This brief looks for the biaxial strain in the (0001) plane at which MoTeSe (P-6m2) has a band gap of 0.42 eV, to within 0.01 eV. The calculations use PBE+D3(BJ) and are run with GPAW. For reference, the available settings are 0, +0.5, +1 and +1.5 %, and no others.

The search starts at 0 %, with a result of 0.60 eV.

A value above the target at the outermost setting leaves settings on one side only. The next, +0.5 %, yields 0.58 eV.

The last step went the right way but not far enough, so the next run is at +1 %, further on. It gives 0.50 eV.

A linear estimate based on the two most recent runs points to about +1.50 %. Running at the nearest setting, +1.5 %, gives 0.42 eV.

The value is now close enough to 0.42 eV, and the search ends after four runs.